At which biaxial strain in the plane normal to [001] does the pressure of NbH2 (CdI2 type) reach 6.1 GPa, within 0.6 GPa? This is answered with PBE+D3(BJ) calculations in the unnamed code. Calculations can be carried out only at the following settings: -4.91, -2.77, -1.08, -0.92, -0.58 and +0.61 %.

The search starts at -4.91 %, which gives 10.9 GPa. At this stage the value is too high. Given that stretching a crystal lowers the pressure in it, -1.08 % is the setting to try next, and it gives 2.0 GPa. Next, a linear estimate through the last two runs gives about -2.84 %, so the run is made at -2.77 %, the nearest available. It gives 5.7 GPa. Here the result falls within the tolerance, which concludes the search.

Listed in the following table are all runs, in the order they were made.

\begin{tabular}{lr}
\hline
strain (\%) & pressure (GPa) \\
\hline
-4.91 & 10.9 \\
-1.08 & 2.0 \\
-2.77 & 5.7 \\
\hline
\end{tabular}